### The pressure at which AlBN2 (P-6m2) reaches a target volume per atom

We search for the pressure that sets the volume per atom of AlBN2 (P-6m2) to 11.637 Å³ within 0.090 Å³. Each run uses PBE+D3 in Quantum ESPRESSO. Calculations are available only at 0, 1.5, 3 and 4.5 GPa.

Our first run uses 1.5 GPa and returns 11.844 Å³.
The current result is too high. It is known that pressure lowers the volume per atom. This points to 3 GPa, which yields 11.391 Å³.
The target of 11.637 Å³ lies between the results for 1.5 GPa and 3 GPa. These are neighbouring settings. Neither result lies within the tolerance. The closest is 1.5 GPa, with 11.844 Å³. Linear interpolation reaches the target at about 2.2 GPa.